Which of 12 crystals of four elements has a longitudinal speed of sound of 4.93 km/s, within 0.10 km/s? The longitudinal speed of sound is calculated with PET-OMat-S in UPET, one candidate at a time. The mean atomic mass of each candidate is already known:

```
candidate    structure  mean atomic mass (u)
AlIn2As2N         Imm2                  70.1
ZnIn2TeSe3          Cm                  94.2
AlB3AsN3            Cm                  22.0
Ga2B2Sb3P         Fmm2                  69.7
MnFe4CoPt2       P-6m2                  90.9
Co2NiRuSi8        P2/m                  41.9
Ta2Cr3CN4         Amm2                  58.6
Zn2CdCuO4         Amm2                  46.3
ZrPdRuSi2        I-4m2                  71.0
CoNiIrSi6         I4mm                  53.2
Li2FeSiO4        I-42m                  20.2
Ga3In2SbAs4         Cm                  86.0
```

Among crystals of four elements, those with a higher mean atomic mass have mostly had a lower longitudinal speed of sound in earlier results, and the search uses this.

For Co2NiRuSi8, the first candidate, the longitudinal speed of sound is 6.68 km/s.

This is too high, so the next candidate has a higher mean atomic mass: AlIn2As2N, with 70.1 u. It gives 4.12 km/s.

Following a linear estimate, the target should lie at a mean atomic mass of about 61.2 u. No remaining crystal is closer to this than Ta2Cr3CN4, at 58.6 u. Its result is 7.34 km/s.

Drawing a straight line through the two most recent results points to a mean atomic mass of roughly 67.2 u. Among the candidates left, Ga2B2Sb3P lies closest, at 69.7 u, and its calculation returned 4.88 km/s.

Result for Ga2B2Sb3P: 4.88 km/s. This meets the target of 4.93 km/s.